Among 12 crystals that contain sulfur, I looked for one with a density of 4.467 g/cm³, within 0.100 g/cm³. I calculated the density with r2SCAN+rVV10 in the unnamed code, one candidate at a time. Here are the candidates with their mean atomic mass, which I had before the search.

```
candidate    structure  mean atomic mass (u)
Sn4Se3S           Pmmm                  93.0
AlGaAg2S4        I-42m                  55.1
ScInSiS           P3m1                  55.0
PtMoSeS3            Pm                  77.7
Ni2SeS           P-6m2                  57.1
SnPS3               Pc                  49.2
Ga4Te3S3          C2/m                  75.8
InS           P6_3/mmc                  73.4
MnCu2SnS4        I-42m                  53.6
HfS2         CdI2 type                  80.9
Mo4Te3Se3S2       P3m1                  89.0
Bi4Sb2Te8S        C2/m                 142.2
```

For crystals that contain sulfur, the earlier data suggest a pattern: the mean atomic mass and the density mostly rise together. So when I needed a higher density, I looked at candidates with a higher mean atomic mass. First I calculated PtMoSeS3 and got 6.270 g/cm³. Since the result was too high, the next candidate needed a lower mean atomic mass. I chose MnCu2SnS4, with 53.6 u, and got 4.441 g/cm³. This crystal is the one I was looking for, so the search ends here.